## A search among crystals that contain silicon for a given mean nearest-neighbour distance

Among 12 crystals that contain silicon, we look for a mean nearest-neighbour distance of 2.01 Å, within 0.03 Å, and run r2SCAN in the unnamed code on one candidate at a time.

The known mean atomic mass of all candidates appears in the table below.

\begin{tabular}{lrr}
\hline
candidate & structure & mean atomic mass (u) \\
\hline
ZrMoSiC & R3m & 56.82 \\
NiSi & P6\_3/mmc & 43.39 \\
Si8GeSnC2 & Cm & 36.67 \\
TiSiC2 & Cm & 24.99 \\
SiGe2PbN4 & I-4 & 54.57 \\
SiGe3O8 & Pmmm & 31.16 \\
W2SiB & P-6m2 & 101.64 \\
Ta3VSi4 & Pmmm & 88.27 \\
Sr2SiO4 & I4/mmm & 38.19 \\
LaIr3Si2 & P6/mmm & 128.62 \\
NiRu2Si6 & I4/mmm & 47.70 \\
PdRu3Si3Ge & Pm & 70.81 \\
\hline
\end{tabular}

Earlier work on crystals that contain silicon shows the mean nearest-neighbour distance mostly rising together with the mean atomic mass, so candidates with a higher mean atomic mass are expected to have a larger mean nearest-neighbour distance. Our first calculation, on PdRu3Si3Ge, returns 2.43 Å. Too high. The next candidate, TiSiC2, has a lower mean atomic mass (24.99 u) and yields 1.92 Å. A linear estimate from the last two results suggests a mean atomic mass of about 33.08 u. Among those left, SiGe3O8 is closest with 31.16 u. Its result is 1.84 Å. Contrary to the rule of thumb, SiGe3O8 takes the value further from the target. The mean atomic mass alone does not decide the outcome, and we continue. Since the value lies below the target, we choose a higher mean atomic mass and calculate ZrMoSiC (56.82 u), which gives 2.30 Å. From a linear estimate, the target lies at a mean atomic mass of about 40.64 u. Among the candidates left, Sr2SiO4 is closest with 38.19 u, giving 2.03 Å. With this result the search finds its crystal and stops after five runs.